### Adjusting pressure to reach a set shortest interatomic distance for Ba (bcc)

The aim is to find the pressure at which the shortest interatomic distance of Ba (bcc) comes to 3.91 Å, within 0.05 Å, using PBEsol calculations in the unnamed plane-wave code. The accessible settings are limited to -1, 0, 0.3, 0.7, 1.5, 3, 5, 7.5 and 10 GPa, and no intermediate values can be run.

A first run at 0 GPa yields 4.23 Å. At this stage the value is too high. Given that pressure usually brings the atoms closer together, 0.3 GPa is the setting to try next, and it gives 4.18 Å.

Next, a linear estimate through the last two runs gives about 1.92 GPa, so the run is made at 1.5 GPa, the nearest available. It gives 4.04 Å. Using a straight line through the last two runs, the estimate is about 2.61 GPa. The nearest setting, 3 GPa, yields 3.90 Å. This is within the tolerance of the target, and the search ends.